Question: at which biaxial strain in the (001) plane does the volume per atom of FeCoB (Ima2) reach 8.88 Å³, within 0.01 Å³? Calculations with MACE-MPA-0 in MACE are used to answer it. Runs are possible only at the following settings: -0.75, 0, +0.75 and +1.5 %.

Starting point: -0.75 %, with a result of 8.70 Å³. With the result too low, the search turns to the side indicated by physics: stretching a crystal usually gives it more volume. Accordingly, 0 % is run next and returns 8.79 Å³. The last two runs define a straight line that meets the target at about +0.75 %. At +0.75 %, the nearest setting available, the result is 8.88 Å³. This meets the target of 8.88 Å³ within the tolerance, and the search is complete after three runs.